**Which of the films with (10-10) faces has the wanted surface energy?**

Here the question is which of 9 films with (10-10) faces has a surface energy of 0.580 J/m², within 0.060 J/m². To answer it, I calculate the surface energy with PET-OMat-S in UPET 0.3.1, one crystal at a time. The following table lists the mean nearest-neighbour distance for every candidate, as known from earlier calculations.

```
candidate	crystal structure	film	mean nearest-neighbour distance (Å)
Na3LiI4(10-10)	R-3m	3.9 Å	2.866
ZrAlNi(10-10)	P-62m	11.8 Å	2.547
Sr(10-10)	hcp	3.6 Å	4.259
ScHfSi(10-10)	P6_3/mmc	12.1 Å	2.779
CoCu2Au3Sn6(10-10)	P-3m1	10.8 Å	2.641
Mg2Zn(10-10)	P-62m	18.5 Å	2.867
Ti3CN2(10-10)	P-3m1	10.4 Å	2.023
SrCu4As2(10-10)	R-3m	4.9 Å	2.503
TaMoN2(10-10)	P-3m1	7.4 Å	2.128
```

Earlier results for films with (10-10) faces show that those with a larger mean nearest-neighbour distance mostly have a lower surface energy. I use this to guide my choice. The first candidate is Sr(10-10). Its surface energy comes out as 0.363 J/m². That is too low, so I turn to a crystal with a smaller mean nearest-neighbour distance: Mg2Zn(10-10), whose mean nearest-neighbour distance is 2.867 Å. It gives 0.615 J/m². This is the crystal I was looking for, so the search ends here.